## Matching a desired minimum direct gap within crystals with the cubic perovskite structure that contain fluorine

A crystal with a minimum direct gap of 8.098 eV, within 0.200 eV, is sought among 10 crystals with the cubic perovskite structure that contain fluorine. One candidate at a time is calculated with r2SCAN in GPAW.

Earlier calculations provide the mean nearest-neighbour distance for every candidate. The following table collects these values.

| candidate | mean nearest-neighbour distance (Å) |
|---|---|
| RbMgF3 | 2.20 |
| TlSnF3 | 2.52 |
| KCdF3 | 2.37 |
| KBaF3 | 2.52 |
| CsCdF3 | 2.42 |
| CsMgF3 | 2.27 |
| RbCdF3 | 2.39 |
| CsPbF3 | 2.61 |
| LiCdF3 | 2.35 |
| KCaF3 | 2.39 |

The choice of candidates is guided by earlier results for crystals with the cubic perovskite structure that contain fluorine. In these, the minimum direct gap is mostly smaller when the mean nearest-neighbour distance is larger.

The first candidate is CsPbF3, with a minimum direct gap of 3.112 eV.

The result is below the target. A smaller mean nearest-neighbour distance is chosen next: LiCdF3, with 2.35 Å, which gives 5.328 eV.

Since the value is too low, RbMgF3 is taken next for its smaller mean nearest-neighbour distance of 2.20 Å. The result is 8.462 eV.

The value lies above the target. The next choice is CsMgF3, with a larger mean nearest-neighbour distance of 2.27 Å. It gives 7.975 eV.

This crystal meets the target within the tolerance. The search is complete.